I wanted to find, among 15 crystals that contain cadmium, one with a minimum direct gap of 3.2 eV give or take 0.1 eV. Each candidate was calculated in turn with PW91 in FLEUR MaX-R8.1. The crystal structures come from a prior PBEsol relaxation.

Here are the candidates with their known mean atomic mass:

| candidate | mean atomic mass (u) |
|---|---|
| CdHgS2 (P6_3mc) | 94.28 |
| ZnCdSe2 (P3m1) | 83.93 |
| Cd4TeSe2S (P-42m) | 95.91 |
| ZnCdTeSe (P3m1) | 96.09 |
| CsCdCl3 (cubic perovskite) | 70.33 |
| MgCdTe2 (R3m) | 97.98 |
| Mg2ZnCdTe4 (Pm) | 92.10 |
| ZnCd3S4 (P-43m) | 66.36 |
| MgZnCd2S4 (P3m1) | 55.34 |
| CdPbSe2 (R-3m) | 119.39 |
| Mg2ZnCdO4 (P4/mmm) | 36.30 |
| CdTe (zinc blende) | 120.00 |
| CdSe (zinc blende) | 95.69 |
| Mg3CdO4 (Pm-3m) | 31.17 |
| ZnCdSeS (P3m1) | 72.21 |

In earlier results for crystals that contain cadmium, the ones with a higher mean atomic mass mostly had a smaller minimum direct gap, which is what I used here. I began with Mg2ZnCdO4. Its minimum direct gap comes out at 2.3 eV. To bring the value up, Mg3CdO4 is chosen for its lower mean atomic mass (31.17 u). Result: 3.2 eV. That matches 3.2 eV, so this is the crystal I was after, found in two runs.